# Finding the pressure that gives a target volume per atom for Si (Ia-3)

The aim is the pressure at which Si (Ia-3) has a volume per atom of 18.16 Å³ (tolerance 0.04 Å³). Runs were done with PBEsol in SIESTA. There are no runs outside 0, 1.5, 3 and 4.5 GPa, so intermediate settings cannot be checked.

At 3 GPa the result is 17.59 Å³. The last value is too low, and pressure lowers the volume per atom. The next setting is therefore 1.5 GPa, with a result of 17.89 Å³. Fitting a line through the last two results puts the target near 0.2 GPa. I ran the nearest setting, 0 GPa: 18.18 Å³. This meets the target within the tolerance. Total: three runs.